This search covers 12 crystals that contain gallium. The aim is a volume per atom of 29.661 Å³, with a tolerance of 0.600 Å³, and the volume per atom is computed with LDA in SIESTA 5.4.2 for one candidate at a time.

To guide the choice, the table gives the mean atomic mass of every candidate, which we already have.

```
candidate   structure  mean atomic mass (u)
Y2GaInN4         P2/m                  52.3
Ga2BSbAs2        P3m1                  70.3
Ga3SbAs2        I-4m2                  80.1
GaSb3Te5S         R3m                 110.5
Ga2InAs2P        P3m1                  72.5
AlGa3Pb2O8         P1                  55.6
Ga4BiSb3        P-43m                 106.6
GaP          wurtzite                  50.3
Ga2BiSb         P-4m2                 117.5
GaInN2             Pm                  53.1
Ga4SbAsP2          Cm                  67.2
Ga3SbAs2           Cm                  80.1
```

A useful guide comes from earlier results for crystals that contain gallium: where the mean atomic mass is higher, the volume per atom is mostly larger as well.

Our first calculation was for Y2GaInN4. Its volume per atom is 12.466 Å³. That is too low, so the next candidate should have a higher mean atomic mass. We chose Ga2BiSb, whose mean atomic mass is 117.5 u, and it gives 29.640 Å³. With this value inside the tolerance, the search is complete and this crystal is the answer.